A step-by-step search among crystals of two elements for a target band gap

Here is our question. Which of 13 crystals of two elements has a band gap of 2.98 eV, within 0.10 eV? We calculate the band gap for one candidate at a time, using PBEsol+D3 in PySCF. All structures had been relaxed in advance. That relaxation used PBE, a different method.

Here are the candidates with their mean atomic mass. These values are known in advance.

| candidate | structure | mean atomic mass (u) |
|---|---|---|
| AlP | zinc blende | 29 |
| GaP | zinc blende | 50 |
| CdS | zinc blende | 72 |
| HgTe | zinc blende | 164 |
| Li2Se | antifluorite | 31 |
| CdS | wurtzite | 72 |
| Li2S | antifluorite | 15 |
| CdTe | zinc blende | 120 |
| InS | Pnnm | 73 |
| GdN | rock salt | 86 |
| Li2Te | antifluorite | 47 |
| KI | CsCl type | 83 |
| ZnTe | zinc blende | 96 |

Earlier work on crystals of two elements gives us a hint. If the mean atomic mass is higher, the band gap is mostly smaller. We follow this hint when choosing. The search starts at CdTe. There the band gap is 0.45 eV. The result is below what we want. We turn to Li2Se, which has a lower mean atomic mass of 31 u. Its calculation gives 3.23 eV. A straight line through the last two results puts the target at a mean atomic mass of about 39 u. Of the remaining candidates, Li2Te comes nearest (47 u), and it gives 2.89 eV. This crystal fits. The search is over.